For KBiO2 (R-3m), the question is which pressure brings the volume per atom to 16.5 Å³, within 0.1 Å³. Runs with r2SCAN in the unnamed code settle it. For this question the available settings are 0, 2.5, 5 and 7.5 GPa, and the answer must be drawn from among them.

Starting at 0 GPa, we find 17.4 Å³. It helps here to recall that pressure lowers the volume per atom. The value obtained so far is too high, so the next run uses 2.5 GPa, on the side this indicates, and yields 16.9 Å³. A straight line through the last two runs reaches the target at about 4.5 GPa. The nearest setting available is 5 GPa, which gives 16.4 Å³. With this result inside the tolerance, the search is complete. It took three runs.